The aim is to determine at which biaxial strain in the (0001) plane the in-plane stress of NiCu3 (R-3m) reaches -3.32 GPa, within 0.30 GPa. This is addressed with calculations at the MEAM level in LAMMPS. Calculations are available only at -1, -0.5, +0.5 and +1 %.

The first run, at +1 %, gives 2.85 GPa. More stretching needs more tensile stress, as is known. As the value so far is too high, the search continues with -0.5 %, which produces -1.62 GPa. A straight line through the last two runs reaches the target at about -1.07 %. The nearest available setting lies at -1 %, where the result is -3.38 GPa. The result meets the target of -3.32 GPa within the tolerance, so the search stops after three runs.

A complete list of the runs, in the order in which they were made, is given in the table below.

| strain (%) | in-plane stress (GPa) |
|---|---|
| 1 | 2.85 |
| -0.5 | -1.62 |
| -1 | -3.38 |